Finding the pressure at which SrTi2PbO6 (I-42m) reaches a target volume per atom

Calculations with PBEsol in VASP are used to find the pressure at which the volume per atom of SrTi2PbO6 (I-42m) equals 11.452 Å³ to within 0.040 Å³. Only the settings 0, 4, 8, 12 and 16 GPa were available for the runs.

First, 12 GPa is tried, giving 11.271 Å³. It is known that pressure lowers the volume per atom. With the present value too low, the next run therefore uses 4 GPa, which yields 11.690 Å³. The last two runs, joined by a straight line, place the target at about 8.5 GPa. At 8 GPa, the nearest setting to that, the result is 11.470 Å³. Since this result is close enough to the target of 11.452 Å³, the search ends.